# Finding the biaxial strain in the (0001) plane that gives La2O3 (P6/mmm) a desired band gap

The question addressed here is at which biaxial strain in the (0001) plane the band gap of La2O3 (P6/mmm) reaches 3.02 eV, within 0.01 eV, and it is answered by HSE06@PBE calculations in GPAW. The crystal structures used in these calculations had previously been relaxed with PBEsol. Calculations are available only at -2, -1, 0, +1 and +2 %, so the answer can be given only in terms of these settings.

The search begins at 0 %, where the calculation yields 2.90 eV.
Since the result is too low and the direction of change is not yet known, a second run is carried out at -2 %, which yields 2.78 eV.
A linear estimate based on the last two runs puts the target near +2.0 %. Since the closest setting available is +2 %, the run is made there, with a result of 3.02 eV.
Since this agrees with the target of 3.02 eV within the tolerance, no further runs are needed.

The table below summarises these runs, each listed in its place in the sequence of the work.

| strain (%) | band gap (eV) |
|---|---|
| 0 | 2.90 |
| -2 | 2.78 |
| 2 | 3.02 |